# Which of the films that contain nitrogen has the wanted ionisation energy

The aim is an ionisation energy of 3.638 eV, within 0.200 eV, among 15 films that contain nitrogen. Each candidate gets its own HSE06 calculation in VASP. Relaxation of the structures was done separately, with PBE, ahead of these runs.

From earlier runs, the band gap of each candidate is as follows.

| candidate | crystal structure | film | band gap (eV) |
|---|---|---|---|
| AlBN2(010) | – | 10 Å, Al at the surface | 3.2 |
| YSc2AlN4(110) | – | 10 Å, Al at the surface | 1.5 |
| InN(10-10) | wurtzite | 9.3 Å | 1.0 |
| Y3Sc2InN6(010) | – | 7 Å, Y at the surface | 1.9 |
| Ge2N2O(010) | Cmc2_1 | 8.8 Å | 2.9 |
| Y2ScAlN4(11-20) | R3m | 8.2 Å | 1.6 |
| Sr4N2ClF(11-20) | – | 8 Å, Cl at the surface | 1.4 |
| Y2Sc4Al3N9(10-10) | – | 8 Å, Y at the surface | 1.1 |
| Sc4AlInN6(010) | Cmmm | 20.2 Å | 1.5 |
| MgZrN2(11-20) | R-3m | 6.4 Å | 2.6 |
| YSc2N3(010) | Immm | 7.0 Å | 1.2 |
| La2Y3Sc5N10(100) | – | 8 Å, La at the surface | 0.4 |
| BN(10-10) | wurtzite | 6.6 Å | 5.4 |
| Ge3N4(0001) | P6_3/m | 6.2 Å | 2.2 |
| AlB3N4(11-20) | P3m1 | 4.1 Å | 3.0 |

Previous data on films that contain nitrogen link a larger band gap to a higher ionisation energy in most cases, and that steers which candidate comes next. For YSc2N3(010), the first candidate, the calculated ionisation energy is 3.906 eV. Too high. Next is Y2Sc4Al3N9(10-10), which has a smaller band gap (1.1 eV), giving 3.530 eV. This is the crystal we were looking for, so the search stops here.